# Search over biaxial strain in the (001) plane for a target mean nearest-neighbour distance of TaTlCu2S4 (Ama2)

The biaxial strain in the (001) plane is sought at which the mean nearest-neighbour distance of TaTlCu2S4 (Ama2) comes to 2.4045 Å, to within 0.0006 Å. Runs use PBEsol with SIESTA 5.4.2. Calculations are available only at -2.4, -1.2, 0, +1.2 and +2.4 %.

At 0 %, the starting point, the result is 2.4083 Å. So far the value is too high. It is known that stretching a crystal usually moves its atoms apart. Accordingly -1.2 % is tried next and yields 2.4045 Å. This value is close enough to 2.4045 Å, so no further runs are needed. Total: two runs.